## Searching single layers for a chosen electron affinity

Among 10 single layers, we calculate the electron affinity of one candidate at a time with RPBE in GPAW 26.7.0, looking for one within 0.20 eV of 1.23 eV. The atomic positions and cell shapes come from an earlier relaxation with PBEsol.

Previous calculations provide a starting point: the band gap of each candidate, shown here.

| candidate | band gap (eV) |
|---|---|
| Mo2SeS3 | 1.714 |
| SnSeS | 1.054 |
| CrGeTe3 | 0.283 |
| ZrSeS | 0.676 |
| ZrPtSn2S8 | 1.179 |
| AlB3N4 | 4.572 |
| Hf2SnO6 | 3.616 |
| Sb2Se3 | 0.827 |
| AlBN2 | 4.109 |
| Hf2TiS6 | 0.615 |

Previous results give us a rule of thumb for single layers. When their band gap is larger, their electron affinity is mostly smaller, and this guides the choice. The search begins with Mo2SeS3, giving 3.91 eV. The result is above the target, so we turn to a crystal with a larger band gap, namely AlBN2 (4.109 eV), which gives 1.11 eV. With this result, the search is over: this is the crystal we wanted, found after two runs.